## Exercise: finding a target band gap among crystals of space group R3

Among 13 crystals of space group R3, which one has a band gap of 3.145 eV, to within 0.100 eV? Each candidate is calculated in turn with AM05, using VASP 6.6.1. Before these calculations, all structures were relaxed using PBEsol. We already know the mean atomic mass of all the candidates. The values are listed below.

| candidate | mean atomic mass (u) |
|---|---|
| SrSnSb | 109.4 |
| LiSn2BiO6 | 54.9 |
| HfZnCdSnO6 | 57.1 |
| Zn2GeSnO6 | 41.8 |
| SiGeSn2O6 | 43.4 |
| AlGa2InO6 | 37.7 |
| CoNi3Ge4 | 65.7 |
| Al4CoNi3 | 42.9 |
| MnAlBi2O6 | 59.6 |
| LaAl2GaO6 | 35.9 |
| Si3Ge3N8 | 29.6 |
| HfZn2SnO6 | 52.4 |
| HfCd2SnO6 | 61.8 |

Among crystals of space group R3, a higher mean atomic mass has mostly gone with a smaller band gap in earlier results. This helps us decide which candidate to try. For AlGa2InO6, the first candidate, the calculated band gap is 2.728 eV. Too low. A lower mean atomic mass should help, so Si3Ge3N8 is next, with a mean atomic mass of 29.6 u. It gives 3.113 eV. As this falls within the tolerance, the search ends with this crystal, after two runs in total.